Problem: among 11 crystals of space group R3m, find one with an effective hole mass within 0.060 mₑ of 0.904 mₑ. Method: PBE, in VASP, calculating one candidate after another.

Before the search, we gather the minimum direct gap of each candidate from earlier calculations into a table.

| candidate | minimum direct gap (eV) |
|---|---|
| MgZn3HgSe5 | 0.31 |
| HfSi2GeO8 | 3.83 |
| ZnAlInO4 | 1.75 |
| Ge4SnTe4S | 0.66 |
| Mg2ZnPbTe4 | 1.38 |
| Al2CS | 1.82 |
| Sc2GaInN4 | 1.22 |
| Zn5Te4S | 0.49 |
| CuAgCl2 | 0.32 |
| Al4InP5 | 1.95 |
| ZnSn3Te3Se | 0.66 |

Among crystals of space group R3m, a larger minimum direct gap mostly goes with a larger effective hole mass, according to earlier results. This helps us choose the next candidate.

Our first choice is CuAgCl2, which gives 0.836 mₑ. The result is below the target. The next candidate should have a larger minimum direct gap, so we take Zn5Te4S (0.49 eV) and obtain 0.192 mₑ. For Zn5Te4S the result moved the wrong way. The minimum direct gap is a useful guide but not a complete one, so we continue. Since the value is too low, we look for a larger minimum direct gap. Mg2ZnPbTe4, at 1.38 eV, gives 0.937 mₑ. This crystal meets the requirement, and we stop here after three runs.